Picking a crystal from crystals that contain carbon to match a set Debye temperature

Problem: which of 12 crystals that contain carbon has a Debye temperature of 190 K, within 10 K? I calculate the Debye temperature with PET-OMAD-S in UPET, one candidate at a time. Here is the volume per atom of each candidate as known from earlier calculations.

```
candidate    structure  volume per atom (Å³)
Zr2Ta3Si2C3        R3m                13.942
Nb2V2WC5          R-3m                 9.965
HfTiWC3           P3m1                10.707
HfTaNb2C2         P3m1                14.255
Hf3AlC            Cmcm                17.039
Si2Ge3SnC6          Cm                11.997
TiTa2C3           Immm                10.604
W5Mo2C7             Cm                10.277
ZrTa6C7           Immm                11.146
Ti2WMoCN          Pmm2                12.191
TaNb3V2C6         C2/m                10.313
GePb2C          Pmn2_1                24.104
```

Among crystals that contain carbon, a larger volume per atom has mostly gone with a lower Debye temperature in earlier results, and this guides my choice.

First I calculate TiTa2C3: 568 K. The result is above the target. Next I try Hf3AlC, whose volume per atom is larger (17.039 Å³), and obtain 343 K. Too high. I move to a larger volume per atom and choose GePb2C (24.104 Å³), which gives 192 K. The result is within the tolerance, so this is the crystal I wanted.